**Data on SnO2 (rutile): biaxial strain in the (001) plane and the resulting band gap**

The band gap of SnO2 (rutile) is to be brought to 1.783 eV, within 0.020 eV, by adjusting the biaxial strain in the (001) plane. Each setting is calculated with r2SCAN using VASP. Calculations are available only at the following settings: -3, -2, -1 and 0 %.

A first calculation at 0 % gives 1.719 eV. With the first value too low at an end of the available range, all remaining settings lie on one side of it. Next comes -2 %, at which the result is 1.935 eV. On a straight line through the two latest runs, the target falls at about -0.6 %. At -1 %, the nearest setting, the value is 1.825 eV. The target of 1.783 eV is bracketed by the neighbouring settings -1 % and 0 %, but neither result lies within the tolerance. The closest is -1 %, which gives 1.825 eV. A linear interpolation between the two results suggests that the target would be reached at around -0.6 %. No setting is therefore selected.